Finding a crystal with a target formation energy among crystals of four elements

This section identifies a crystal among 11 crystals of four elements whose formation energy equals -0.81 eV/atom within 0.03 eV/atom. Each candidate is calculated in turn with LDA in SIESTA 5.4.2.

We list the known mean atomic mass of the candidates below.

```
candidate,structure,mean atomic mass (u)
Ag2GePbO4,P-3m1,69.9
BiSbTe2Se,R3m,133.0
Li2CuPS4,I-4,29.6
GaAgTeSe,R3m,96.0
Ni2PtSi4Ge,P2/m,62.2
AlGa4P3N2,R3m,42.7
Al3Ga2InAs6,Pm,65.4
Al6Cu4IrRu,P2/m,59.1
ZrHfTiS6,R3,56.7
InCoAgPd3,P3m1,100.1
ZrZn4As2P2,P4/mmm,62.7
```

In earlier results for crystals of four elements, crystals with a higher mean atomic mass mostly show a higher formation energy. The search relies on this trend. For InCoAgPd3, the first candidate, the calculation gives -0.08 eV/atom. To bring the value down, we move to ZrHfTiS6, which has a lower mean atomic mass (56.7 u). Its result is -1.73 eV/atom. From a straight line through the two most recent results, the target corresponds to a mean atomic mass of about 80.9 u. The closest remaining crystal is Ag2GePbO4 (69.9 u), with a result of -0.82 eV/atom. We reach the target with Ag2GePbO4, at -0.82 eV/atom, after three runs in total.